We look for a crystal among 12 crystals of three elements whose band gap is 5.1 eV, to within 0.2 eV. Candidates are calculated one by one with DD-RSH-CAM in VASP. The atomic positions and cell shapes were taken from a prior relaxation with r2SCAN+D3(BJ).

The table below gives the mean atomic mass of every candidate, which is known beforehand.

| candidate | structure | mean atomic mass (u) |
|---|---|---|
| CSO | R3m | 20 |
| In4SeS3 | P1 | 79 |
| TeCO | R3m | 52 |
| AsTeI | P3m1 | 110 |
| CdH6C2 | P2_1/c | 16 |
| H3C3S | P2_1/c | 10 |
| WTeS | R3m | 114 |
| SeCO | R3m | 36 |
| ZnH6C2 | P2_1/c | 11 |
| PTeI | P3m1 | 95 |
| Ga3InS4 | Cm | 57 |
| Bi2Te2Se | R-3m | 150 |

Earlier results for crystals of three elements show that those with a higher mean atomic mass mostly have a smaller band gap. This guides the choice of the next candidate. First we calculate Bi2Te2Se, which gives 0.6 eV. The value lies below the target. The next candidate, Ga3InS4, has a lower mean atomic mass of 57 u and yields 2.6 eV. Since the value falls short of the target, ZnH6C2 was taken next because of its lower mean atomic mass of 11 u. The result is 7.1 eV. A straight line through the last two results puts the target at a mean atomic mass of about 31 u. Of the remaining candidates, SeCO comes nearest (36 u), and it gives 7.1 eV. Since the result exceeds the target, the next choice is TeCO, whose mean atomic mass of 52 u is higher. It yields 5.1 eV. That matches the target of 5.1 eV, so this crystal is the one sought.